# The in-plane stress of Nb2SeO3 (P3m1) as a function of biaxial strain in the (0001) plane

This exercise finds the biaxial strain in the (0001) plane giving Nb2SeO3 (P3m1) an in-plane stress of -6.7 GPa, within 1.0 GPa. All runs are PBE+D3(BJ) calculations in VASP 6.6.1. The choice of settings is limited to -3, -1.5, +1.5 and +3 %.

A first run at +1.5 % returns 5.9 GPa.
It is known that more stretching needs more tensile stress. The value so far is too high, so the next run uses -1.5 %, with a result of -6.5 GPa.
This meets the target of -6.7 GPa within the tolerance, and the search stops.